Choosing among films that contain chromium to match a set ionisation energy

The question here is which of 8 films that contain chromium has an ionisation energy of 4.94 eV, to within 0.10 eV. We calculate the ionisation energy for one candidate at a time with PBEsol in Quantum ESPRESSO 7.5. Earlier calculations give the following mean nearest-neighbour distances for the candidates.

| candidate | crystal structure | film | mean nearest-neighbour distance (Å) |
|---|---|---|---|
| NbCrO4(100) | I-4m2 | 7.7 Å | 1.895 |
| CsCrCl3(100) | C2/m | 6.2 Å | 2.587 |
| VCrO4(110) | Cmcm | 13.8 Å | 1.736 |
| Sr3CrN3(0001) | P6_3/m | 5.2 Å | 2.070 |
| KCrS2(11-20) | R-3m | 7.2 Å | 2.497 |
| TaCrO4(110) | I4_1md | 7.0 Å | 1.904 |
| CrO2(001) | P4_2/mnm | 5.8 Å | 1.754 |
| YCrO3(001) | Pnma | 5.2 Å | 1.964 |

The choice is guided by earlier results for films that contain chromium, in which candidates with a larger mean nearest-neighbour distance mostly have a lower ionisation energy.

Starting with KCrS2(11-20), the result is 3.26 eV. The result is too low. Choosing a smaller mean nearest-neighbour distance, we take Sr3CrN3(0001), whose mean nearest-neighbour distance is 2.070 Å, and get 2.32 eV. For Sr3CrN3(0001), the result moves away from the target, which the rule of thumb did not lead us to expect. Other factors besides the mean nearest-neighbour distance must play a part, so the search goes on. Since the value is too low, a crystal with a smaller mean nearest-neighbour distance comes next. That is VCrO4(110), at 1.736 Å, and it yields 4.87 eV. This is the crystal in question, found after three runs.